**Adjusting biaxial strain in the (10-10) plane to set the strain normal to the plane of Ga3InCu4O8 (P-3m1)**

Calculations with SevenNet-l3i5 in SevenNet were used to find the biaxial strain in the (10-10) plane at which the strain normal to the plane of Ga3InCu4O8 (P-3m1) came to 1.7 %, to within 0.2 %. Runs were available for -2, -1, +1 and +2 %, and only for these.

The search began at +2 %, which gave -1.9 %. -1 % was run next and gave 1.0 %. It lay on the side indicated by physics, since a crystal that is stretched in a plane usually gets thinner across it and the value so far had been too low. Taking a straight line through the previous two runs, the target lay at about -1.7 %. -2 % was the nearest setting available and gave 2.1 %. Neither -2 % nor -1 % gave a result within the tolerance, although the target of 1.7 % lay between their results and no available setting lay between them. The closest result was 2.1 %, for -2 %. A straight line between the two results reached the target at about -1.6 %.